Here is how I searched 11 crystals of space group Pmn2_1 for a mean nearest-neighbour distance of 1.9169 Å, within 0.0200 Å. The runs used CHGNet 0.3.0 in the chgnet package, one candidate at a time. For guidance I used the mean atomic mass, which is known for all of them:

```
candidate	mean atomic mass (u)
NiPtSiGe	89
TiGeO4	31
ZrSnO4	46
VWO5	45
TiWO5	45
SnSiO4	35
TiVO4	27
ZrGeO4	38
NiRuGe2	76
MnCoB2	34
ZnSiB2C	25
```

For crystals of space group Pmn2_1, earlier results show a clear trend. A higher mean atomic mass usually means a larger mean nearest-neighbour distance. So I picked candidates with that in mind.

I started with ZnSiB2C, which gave 1.8263 Å. That is too low, so I picked a crystal with a higher mean atomic mass: MnCoB2, at 34 u. It gave 1.9726 Å. From the last two results, a linear estimate suggests a mean atomic mass of about 31 u. So I ran TiGeO4, whose mean atomic mass of 31 u is closest. That gave 1.9287 Å. This one fits, so I stopped here.